Problem: find the biaxial strain in the (001) plane for which the calculated maximum zone-centre phonon frequency without LO shift of Ba3ZrHf2O9 (P4/mmm) lies within 1.0 cm⁻¹ of 729.9 cm⁻¹. Method: PBEsol, in VASP. Only the following settings are available for runs: -0.5, 0, +0.5 and +1 %.

We begin at 0 % and obtain 734.1 cm⁻¹. This is too high, and one run cannot tell us which way to go. A second run at +0.5 % gives 740.9 cm⁻¹. Drawing a straight line through the last two results, we expect the target near -0.31 %. We run at -0.5 %, the closest setting available, and obtain 727.2 cm⁻¹. No setting meets the target of 729.9 cm⁻¹. Its value lies between the results for the neighbouring settings -0.5 % and 0 %, but both miss the tolerance. The nearer one is -0.5 %, which gives 727.2 cm⁻¹. Interpolating linearly between them, the target would be reached at about -0.30 %.